### Screening crystals of space group P4/mmm for a target maximum zone-centre phonon frequency without LO shift

The task was to identify which of 11 crystals of space group P4/mmm has a maximum zone-centre phonon frequency without LO shift of 395.3 cm⁻¹ within 20.0 cm⁻¹. The maximum zone-centre phonon frequency without LO shift was computed successively for individual candidates with PET-OMat-S in UPET.

For all candidates, the mean atomic mass is known in advance, as listed below.

| candidate | mean atomic mass (u) |
|---|---|
| Nb5Cr4W | 86 |
| Ni2IrRuSi8 | 53 |
| Mn4FeCo3 | 57 |
| Ti3Ni2Mo | 59 |
| NbMoN2 | 54 |
| SrMnNO2 | 38 |
| ZrRuSi2 | 62 |
| Al4GaIr5 | 114 |
| Sr2ZrCrO6 | 41 |
| LaYTi2O6 | 42 |
| RbYCr2O6 | 37 |

The choice of candidates was guided by earlier results for crystals of space group P4/mmm, in which a higher mean atomic mass mostly goes with a lower maximum zone-centre phonon frequency without LO shift.

For SrMnNO2, the first candidate, the calculation yields 554.4 cm⁻¹. As the result exceeds the target, we turned to a crystal with a higher mean atomic mass, namely Ti3Ni2Mo (59 u), which yields 287.4 cm⁻¹. Fitting a straight line to the last two points, the target corresponds to a mean atomic mass near 51 u. Ni2IrRuSi8, at 53 u, is the nearest candidate left and yields 404.6 cm⁻¹. With the tolerance met, this crystal is identified as the one sought.